Among 11 crystals that contain silicon, one with an elastic constant C13 of 54 GPa, within 4 GPa, was sought. Each candidate was calculated in turn with LDA in GPAW 26.7.0. The table below lists the formation energy of the candidates, taken from earlier calculations.

| candidate | structure | formation energy (eV/atom) |
|---|---|---|
| Si5Sn3 | P-4m2 | 0.13 |
| SiGe | wurtzite | 0.03 |
| SiGe3 | P-4m2 | 0.01 |
| TiBeSi | P6_3/mmc | -0.59 |
| CoRuSi2 | P4/mmm | -0.58 |
| SiSn3O8 | R-3 | -2.14 |
| SiGe | R-3m | 0.02 |
| MoSi2 | P6_222 | -0.55 |
| Si5Sn | P3m1 | 0.10 |
| SiGe2Pb | P-4m2 | 0.20 |
| TiSiC2 | P-4m2 | -0.01 |

Among crystals that contain silicon, a higher formation energy mostly went with a lower elastic constant C13 in earlier results, and the search made use of this. First, SiGe2Pb was calculated, giving 45 GPa. To raise the value, a lower formation energy was needed. Si5Sn, with a formation energy of 0.10 eV/atom, came next and gave 42 GPa. Contrary to the rule of thumb, Si5Sn took the value further from the target. The formation energy alone did not decide the outcome, and the search went on. To raise the value, a lower formation energy was needed. TiSiC2, with a formation energy of -0.01 eV/atom, came next and gave 147 GPa. This was too high, so a crystal with a higher formation energy came next: SiGe (wurtzite), with a formation energy of 0.03 eV/atom. It gave 32 GPa. This was too low, so a crystal with a lower formation energy came next: SiGe3, with a formation energy of 0.01 eV/atom. It gave 53 GPa. SiGe3 met the target with 53 GPa, after five runs.